For AlInAsP (P3m1), we are looking for the share of As replaced by Sb that gives a density of 4.137 g/cm³ within 0.010 g/cm³. Each run is a PBE calculation in the unnamed code. We can carry out the calculations at 0, 33.3, 66.7 and 100 %, and at no other settings.

Starting from 66.7 %, we get 4.310 g/cm³.

Since the value is too high and one run can't show the direction, we checked 0 % as well, which gives 4.136 g/cm³. This meets the target of 4.137 g/cm³ within the tolerance, and the search is finished.